### Finding the share of Pb replaced by Hf at which Si3Pb3N8 (P-6) attains a chosen band gap

I sought the share of Pb replaced by Hf at which the band gap of Si3Pb3N8 (P-6) reaches 1.286 eV within 0.300 eV, using PBE calculations in VASP. Calculations can be carried out only at the following settings: 0, 33.3, 66.7 and 100 %.

I started the search at 33.3 %, which gave 0.454 eV.
The result is too low, but one point cannot show the direction of change, so I added a run at 100 %. This gave 2.248 eV.
The last two runs, joined by a straight line, point to about 64 %. At 66.7 %, the closest available setting, I obtained 0.742 eV.
For the adjacent settings 66.7 % and 100 %, the results enclose 1.286 eV but remain outside the tolerance. I found the closest agreement for 66.7 %, with 0.742 eV. Linear interpolation between 66.7 % and 100 % suggests that the target corresponds to about 79 %.